### Formation energy across crystals of space group I4_1md

Search among 13 crystals of space group I4_1md for one with a formation energy of -0.7091 eV/atom, with a tolerance of 0.1000 eV/atom. The formation energy of each candidate is calculated in turn, with PBEsol in Quantum ESPRESSO 7.5. Volumes per atom for each candidate, from earlier calculations:

```
candidate  volume per atom (Å³)
NbVO4                      10.8
RuWO4                      10.8
TaAlO4                     10.3
MgZnF4                     11.3
HfGeO4                     11.0
LaAlSi                     22.2
ScTaO4                     11.7
AlIrO4                      9.8
HfNbCN                     11.3
TaAlS4                     19.4
TaAlSe4                    22.8
GaIrO4                     10.3
WP                         14.3
```

For crystals of space group I4_1md, past results show a larger volume per atom usually together with a higher formation energy. Candidates are picked accordingly.

The search starts with TaAlO4, whose formation energy comes out at -2.9888 eV/atom.

Too low. Next is LaAlSi, which has a larger volume per atom (22.2 Å³), giving -0.7077 eV/atom.

That matches the target within tolerance, and the search ends with this crystal.